The search described below seeks the biaxial strain in the (100) plane at which IrWO4 (Cmmm) has a mean nearest-neighbour distance of 1.964 Å, within 0.001 Å, with every run done with PBEsol in VASP. Runs are available at -1, -0.5, 0, +0.5 and +1 % and at no other settings, which means the setting in question can only be one of these.

The search begins at 0 %, where the result is 1.970 Å. It is known that stretching a crystal usually moves its atoms apart. With the current value too high, this pointed the search toward -1 %, and the run there gave 1.958 Å. A linear estimate from the last two results places the target near -0.50 %. The closest setting available is -0.5 %, where the value is 1.964 Å. That is close enough to 1.964 Å to fall within the tolerance, and no further runs were needed.